Finding the biaxial strain in the (0001) plane at which CaZnCdS3 (P3m1) reaches a target mean nearest-neighbour distance

The goal is to find the biaxial strain in the (0001) plane that brings the mean nearest-neighbour distance of CaZnCdS3 (P3m1) to 2.4728 Å, with a tolerance of 0.0010 Å. Each run is a PBE calculation in VASP. The available runs cover -2, -1, 0, +1 and +2 %, and no other settings.

At 0 %, the first calculation gives 2.4867 Å.

So far the value is too high. Since stretching a crystal usually moves its atoms apart, the next run uses −2 %, which gives 2.4729 Å.

This is within the tolerance, so the search ends here.